Target: a band gap of 1.07 eV for Zn3GaInO6 (R3m), within 0.01 eV. The setting to vary is the strain along [0001] under uniaxial stress. All runs use PBE in Quantum ESPRESSO 7.5. Only -3, -1.5, 0, +1.5 and +3 % can be used. Other settings are not available for runs.

The first run is at 0 %. It gives 0.98 eV.

The value is below the target. One run does not show which way to go. So a second run is made at -3 %, giving 1.07 eV. The target is met. The search ends here, after two runs.